### Which crystal fits? A target mean nearest-neighbour distance among crystals of space group P3m1

Which of 10 crystals of space group P3m1 has a mean nearest-neighbour distance of 2.80 Å, within 0.03 Å? We calculate the mean nearest-neighbour distance for one candidate at a time. Each run uses PBE in GPAW 26.7.0.

The table below lists the candidates with their known mean atomic mass.

| candidate | mean atomic mass (u) |
|---|---|
| NiPdTeS | 81.19 |
| TiSnPbC | 96.45 |
| Ge7Sn | 78.39 |
| Al4In4Sb5As3 | 87.55 |
| Ti2CN | 30.44 |
| NaBiSe2 | 97.48 |
| AuPd3SnBi | 140.65 |
| Sn3C | 92.04 |
| Si7Ge5 | 46.65 |
| Al2B2AsPN2 | 26.19 |

The choice is guided by earlier results for crystals of space group P3m1. In those, the mean atomic mass and the mean nearest-neighbour distance mostly increase together. A higher mean atomic mass therefore points to a larger mean nearest-neighbour distance. We begin with Ti2CN, which gives 2.13 Å. This is too low. So we pick a crystal with a higher mean atomic mass: NaBiSe2, with 97.48 u. It gives 2.76 Å. We are below the target. Next is AuPd3SnBi, with a higher mean atomic mass of 140.65 u. Its result is 2.81 Å. This crystal meets the tolerance. The search ends after three runs.